The aim was to find which of 13 crystals of space group F-43m that contain sulfur had an elastic constant C44 of 58 GPa, within 1 GPa. The elastic constant C44 was calculated for one candidate at a time with PET-OMat-S in UPET. Earlier calculations had already given the mean nearest-neighbour distance for every candidate, as shown in the following table.

```
candidate  mean nearest-neighbour distance (Å)
LiLu4ScS8                                2.533
Ni4GeS8                                  2.287
WSBr                                     2.521
FeMo4S8                                  2.330
ZnFeCo4S8                                2.264
Mn4GeS8                                  2.243
GaW4S8                                   2.347
GaCo4AuS8                                2.275
LiLu4InS8                                2.550
LiLu4GaS8                                2.474
AlW4S8                                   2.334
GaFe4S8                                  2.238
ZnCo4NiS8                                2.245
```

The choice of the next candidate was guided by earlier results for crystals of space group F-43m that contain sulfur: in these, a larger mean nearest-neighbour distance was mostly found together with a lower elastic constant C44.

WSBr was taken as the first candidate. Its elastic constant C44 was 35 GPa.

The value fell short of the target, so the search moved to a smaller mean nearest-neighbour distance, taking ZnFeCo4S8 (2.264 Å). It gave 57 GPa.

This crystal satisfied the target within the tolerance, and no further candidates were checked.